Screening of crystals of space group I4/mmm for a target maximum zone-centre phonon frequency without LO shift

This section describes a search among 8 crystals of space group I4/mmm for a maximum zone-centre phonon frequency without LO shift of 229.3 cm⁻¹ (tolerance 20.0 cm⁻¹). Candidates were calculated sequentially with PET-OMat-S in UPET. For reference, the values of bulk modulus obtained in earlier calculations are summarised below for all candidates.

```
candidate  bulk modulus (GPa)
LuPd2                   109.7
InCuPd2                 135.4
Hf4NbC5                 242.4
Hf4CN3                  250.2
Ag5Pd3                  113.5
Hf2WC3                  258.6
Zr2HfN3                 240.2
VCu8                    137.7
```

Previous results for crystals of space group I4/mmm show a general tendency for the maximum zone-centre phonon frequency without LO shift to be higher when the bulk modulus is higher, and candidates were chosen with this in mind. The first calculation, for LuPd2, yields a maximum zone-centre phonon frequency without LO shift of 144.5 cm⁻¹. Being below the target, this result points to a higher bulk modulus. VCu8, with 137.7 GPa, was therefore calculated next and gives 251.9 cm⁻¹. A linear estimate from the two most recent results places the target near a bulk modulus of 131.8 GPa. The nearest remaining candidate is InCuPd2, with 135.4 GPa, which yields 193.5 cm⁻¹. Although the rule guiding the search, combined with the results of three runs, indicates that the desired crystal should have a bulk modulus of between 135.4 GPa and 137.7 GPa, none of the candidates still to be tried lies in that range, and the search therefore ends here. The value closest to the target of 229.3 cm⁻¹ was 251.9 cm⁻¹, for VCu8.